## Finding the biaxial strain in the (0001) plane at which Ti4Al2CN (P-3m1) reaches a given mean nearest-neighbour distance

Aim: find the biaxial strain in the (0001) plane at which Ti4Al2CN (P-3m1) has a mean nearest-neighbour distance of 2.282 Å (tolerance 0.001 Å). Method: PBE, run in VASP. Possible settings for the runs: -1.5, -1, -0.5 and 0 % only.

The first calculation, at 0 %, comes out at 2.285 Å. As the value is too high and stretching a crystal usually moves its atoms apart, the search moves to −1 %. This gives 2.278 Å.

From a linear estimate the target lies at about −0.43 %. The run at −0.5 %, as near as is available, gives 2.282 Å. Inside the tolerance, so search finished. Total: three runs.